Using PBE in VASP, I search for the biaxial strain in the (001) plane that gives SrCa2F6 (I4/mmm) a strain normal to the plane of −1.1 %, with a tolerance of 0.1 %. Calculations can be run at -2, -1, +1 and +2 %, but not at values in between or beyond these.

I start at −1 %, which gives 0.6 %.

So far the result has been too high. A crystal that is stretched in a plane usually gets thinner across it, which is why I chose +2 % for the next run. The result was −1.1 %.

The search is complete after two runs, as the result falls within the tolerance.